## Screening crystals that contain silver for a chosen elastic constant C12

Among 8 crystals that contain silver, we look for an elastic constant C12 of 124.9 GPa within 4.0 GPa. Candidates are run one after another, with r2SCAN in the unnamed code. Here is the formation energy of each candidate, taken from earlier calculations.

| candidate | structure | formation energy (eV/atom) |
|---|---|---|
| InAg2Au | P-3m1 | 0.008 |
| AgMo3 | Cu3Au type | 0.445 |
| AgIr2W | P4/mmm | 0.008 |
| Cu2AgRu | P3m1 | 0.297 |
| AgGaS2 | P3m1 | -0.509 |
| Ag3Au | Cu3Au type | -0.061 |
| NiCuAgSn | F-43m | 0.053 |
| CuAgRu | P3m1 | 0.353 |

In crystals that contain silver, a higher elastic constant C12 mostly goes with a higher formation energy, according to earlier results. This guides the search. We start with InAg2Au, which gives 81.9 GPa. This is too low, so we pick a crystal with a higher formation energy: Cu2AgRu, at 0.297 eV/atom. It gives 175.9 GPa. Fitting a straight line to the last two results points to about 0.140 eV/atom in formation energy. Among those left, NiCuAgSn is nearest with 0.053 eV/atom. Its result is 126.2 GPa. That matches 124.9 GPa. The search ends after three runs.